**Using the strain along the line at right angles to a shortest lattice vector under uniaxial stress to bring the minimum direct gap of InS (single layer) to a chosen value**

We wanted to find the strain along the line at right angles to a shortest lattice vector under uniaxial stress at which InS (single layer) had a minimum direct gap of 2.722 eV, give or take 0.010 eV. For that we ran HSE06 in VASP 6.6.1. The geometries came from an earlier relaxation with PBE. Only the settings -1.6, -0.8, 0, +0.8 and +1.6 % are admissible for the calculations.

Our first try was at 0 %, which came out at 2.667 eV.

Since the result was too low and one run said nothing about the direction, the next run went at −0.8 %. It came out at 2.720 eV. This was close enough to 2.722 eV, so no further runs were needed.